Which of the films that contain tellurium has the electron affinity I need

I looked for a crystal among 12 films that contain tellurium with an electron affinity of 3.34 eV, give or take 0.04 eV. Each candidate was calculated in turn with PBEsol in CP2K. The crystal structures were relaxed with r2SCAN before these calculations. The table below gives the band gap of each candidate, taken from earlier calculations.

```
candidate,crystal structure,film,band gap (eV)
Zn3TeSeS(100),Imm2,8.1 Å,1.44
CdPb4Te5(110),I4/m,21.2 Å,0.45
SnPbTeSe(11-20),R3m,4.4 Å,1.08
BaTeO3(001),P2_1/m,20.3 Å,2.61
CdTe(10-10),wurtzite,11.9 Å,1.20
HfTe2(001),Fd-3m,5.6 Å,0.46
Ge2Sb2Te5(010),Cm,12.0 Å,0.51
Bi2TeO2(101),I4/mmm,11.4 Å,0.55
Pb6Te5Se(10-10),P-3m1,7.8 Å,0.58
ZnCd2Hg3Te3S3(010),Cm,6.5 Å,0.96
MgZnTe2(11-20),P3m1,6.6 Å,2.29
BaMo3Te3(0001),P6_3/m,4.6 Å,0.85
```

The choice follows a trend seen earlier among films that contain tellurium, where a larger band gap mostly goes with a smaller electron affinity.

The first candidate is BaTeO3(001), and its electron affinity comes out as 2.43 eV. Since the result is below the target, I picked Zn3TeSeS(100), with a smaller band gap of 1.44 eV. Its result is 3.81 eV. Too high. I moved to MgZnTe2(11-20), whose band gap is larger at 2.29 eV, and got 3.33 eV. This crystal fits the target within the tolerance, and I stopped the search after three runs.